Determination of the biaxial strain in the (10-10) plane at which Sc3AlInN5 (R3m) attains a specified volume per atom

The volume per atom of Sc3AlInN5 (R3m) is to be brought to 10.843 Å³, within 0.020 Å³, by adjusting the biaxial strain in the (10-10) plane. Each run is an r2SCAN calculation in VASP 6.6.1. The available runs are limited to the settings -1.5, -0.75, 0, +0.75 and +1.5 %.

The first calculation, at 0 %, yields 11.074 Å³. Given that stretching a crystal usually gives it more volume, a value that is too high points towards -1.5 %. The run at that setting gives 10.844 Å³. The result meets the target within the tolerance, and the search stops here, after two runs.